This search determines which of 14 crystals that contain molybdenum reaches a minimum direct gap of 1.07 eV within 0.02 eV. The minimum direct gap is obtained with LDA in Quantum ESPRESSO, for one candidate per run. Atomic positions and cell parameters were taken from a preceding r2SCAN+rVV10 relaxation. The mean atomic mass of each candidate is already known and is listed below.

| candidate | mean atomic mass (u) |
|---|---|
| MoTeSe (P6_3mc) | 101 |
| W2MoS6 (P3m1) | 73 |
| WMo3S8 (Imm2) | 61 |
| MoTe2 (P-6m2) | 117 |
| W2MoO6 (P3m1) | 62 |
| WMo3Te8 (Imm2) | 124 |
| MoTe2 (P6_3mc) | 117 |
| W3MoTe8 (Imm2) | 139 |
| MoSe2 (R3m) | 85 |
| Mo2TeS3 (P3m1) | 69 |
| MoTe2 (P6_3/mmc) | 117 |
| W2MoTe6 (P3m1) | 137 |
| MoSe2 (P-6m2) | 85 |
| WMo3Se8 (Pmm2) | 92 |

Earlier results for crystals that contain molybdenum show that those with a higher mean atomic mass mostly have a smaller minimum direct gap. This guides the choice of candidates.

1. Starting with Mo2TeS3, the calculation yields a minimum direct gap of 0.89 eV.
2. Since the value falls short of the target, the search moves to a lower mean atomic mass. WMo3S8, at 61 u, gives 1.53 eV.
3. Joining the last two results by a straight line gives a mean atomic mass of about 67 u for the target. The closest candidate left is W2MoO6, at 62 u, which yields 1.16 eV.

Outcome: no match. Expected range of mean atomic mass, derived from the results so far and the search rule: 62 u to 69 u. Untried candidates within this range: none. Closest computed value: 1.16 eV, for W2MoO6. Runs performed: three runs.